Among 14 crystals of space group Cmmm, one with a maximum zone-centre phonon frequency without LO shift of 524.9 cm⁻¹ ± 20.0 cm⁻¹ is sought. Each candidate is calculated in turn, using PET-MAD-S 1.6+D3(BJ) in UPET 0.3.1. For each candidate, the volume per atom is already available from earlier calculations. Values are listed below.

| candidate | volume per atom (Å³) |
|---|---|
| Sc3GaN4 | 10.76 |
| NbGaF8 | 12.34 |
| HfSnO4 | 12.25 |
| SiSn2PbO8 | 11.27 |
| SiGeSn2O8 | 10.20 |
| InAuF4 | 16.60 |
| ZrTiO4 | 11.53 |
| GeSnO4 | 10.61 |
| MgZnH2F2 | 10.37 |
| ScAuF4 | 15.76 |
| AuBiBr4 | 33.10 |
| GaAuF4 | 14.38 |
| AuBiCl4 | 28.83 |
| Cs2Ca2BrCl5 | 31.91 |

For crystals of space group Cmmm, earlier results indicate that maximum zone-centre phonon frequencies without LO shift mostly fall as volumes per atom rise. Candidates are chosen accordingly. The search begins with AuBiBr4, which gives 184.3 cm⁻¹. The value is too low. AuBiCl4, with a smaller volume per atom of 28.83 Å³, comes next and gives 286.5 cm⁻¹. Linear estimate: target at volume per atom ≈ 18.87 Å³. The closest remaining candidate, InAuF4 at 16.60 Å³, gives 528.3 cm⁻¹. This crystal is the one sought. Search complete.